Among 15 films with (110) faces that contain sulfur, one with a minimum direct gap of 1.183 eV is sought, within 0.070 eV. The minimum direct gap comes from PBEsol runs in GPAW 26.7.0, one candidate after the other.

Earlier calculations give the mean nearest-neighbour distance of each candidate:

\begin{tabular}{lrrr}
\hline
candidate & crystal structure & film & mean nearest-neighbour distance (Å) \\
\hline
HfSnS4(110) & Imma & 5.1 Å & 2.40 \\
Sn2SeS3(110) & Imm2 & 15.7 Å & 2.56 \\
Ti3Sn3Se2S10(110) & – & 8 Å, Se at the surface & 2.40 \\
GePbSeS(110) & Pmn2\_1 & 7.6 Å & 2.61 \\
ZnS(110) & zinc blende & 15.2 Å & 2.29 \\
CaYAsS(110) & P4/mmm & 5.7 Å & 2.80 \\
Zn5Se3S2(110) & – & 10 Å, S at the surface & 2.34 \\
GeS2(110) & I-42d & 7.9 Å & 2.16 \\
In2TeS(110) & Pmn2\_1 & 7.8 Å & 2.70 \\
SiS2(110) & I-42d & 9.5 Å & 2.09 \\
GaCuS2(110) & I-42d & 5.6 Å & 2.24 \\
Zn2CdS3(110) & Cmc2\_1 & 17.5 Å & 2.33 \\
Cd3SeS2(110) & Cmc2\_1 & 18.8 Å & 2.52 \\
Ga2GeS(110) & I-42d & 11.9 Å & 2.41 \\
CuBS2(110) & I-42d & 5.3 Å & 1.95 \\
\hline
\end{tabular}

Earlier results for films with (110) faces that contain sulfur show that those with a larger mean nearest-neighbour distance mostly have a smaller minimum direct gap. This guides the choice of candidate. The search starts with Ti3Sn3Se2S10(110), which gives 0.561 eV. Below the target. GaCuS2(110) has a smaller mean nearest-neighbour distance, 2.24 Å, and gives 1.232 eV. This is the crystal that was looked for, so the search ends.